Which of 13 crystals that contain nitrogen has a mean nearest-neighbour distance of 1.500 Å, within 0.030 Å? We calculate the mean nearest-neighbour distance one candidate at a time with LDA in SIESTA.

The following table gives the known mean atomic mass of every candidate.

```
candidate	structure	mean atomic mass (u)
Hf3N4	I-43d	84.5
HfMoN2	P-3m1	75.6
ScAuIN	R3m	95.7
Si2N2O	Cmc2_1	20.0
Sc4GaN5	R3m	32.0
Zr3C2N	I4/mmm	52.0
Al3GaIn4N8	Pm	45.1
Na3Sc3Ga2N6	P-6	30.5
TaNbN2	C2/m	75.5
In7P6N	Imm2	71.7
Ba3SrBr2N2	Pm	85.9
AlB6AsN6	Fmm2	17.9
Al4AsPN2	Imm2	30.2
```

Prior data on crystals that contain nitrogen link a higher mean atomic mass with a larger mean nearest-neighbour distance in most cases. This relation directs the search.

1. Starting with Ba3SrBr2N2, we obtain a mean nearest-neighbour distance of 2.825 Å.
2. The value is too high. Next comes AlB6AsN6, with a lower mean atomic mass of 17.9 u, giving 1.496 Å.

The search concludes with this crystal, which matches the target.